We sought to identify which of 10 crystals that contain selenium has an elastic constant C44 of 53 GPa, to within 3 GPa, by calculating the elastic constant C44 of one candidate at a time with SOGGA in VASP. For reference, the previously calculated volume per atom of each candidate is given in the table.

```
candidate,volume per atom (Å³)
NiSe (NiAs type),14.531
Mg2GaAgSe4 (I-42m),24.967
Zn2BeSeS2 (I-4m2),18.247
ZrSe (NiAs type),19.073
In4SeC2S (I-4),20.867
Mg2AlCuSe4 (I-42m),23.452
NaGaSe2 (I-42d),25.577
MnSe (NiAs type),16.865
InAgSe2 (I-42d),26.980
Al4SeC2S (I-4),15.697
```

Earlier data for crystals that contain selenium suggest that the volume per atom and the elastic constant C44 vary in opposite directions: where the volume per atom is larger, the elastic constant C44 is mostly lower. The choice of candidates followed this pattern.

We began with InAgSe2, for which the elastic constant C44 was calculated to be 19 GPa. With the result below the target, the search moved to Mg2AlCuSe4, whose volume per atom is smaller at 23.452 Å³, and obtained 23 GPa. The result lies below the target. The next candidate, In4SeC2S, has a smaller volume per atom (20.867 Å³) and gave 51 GPa. As the value lies within the tolerance, this is the crystal sought, found after three runs.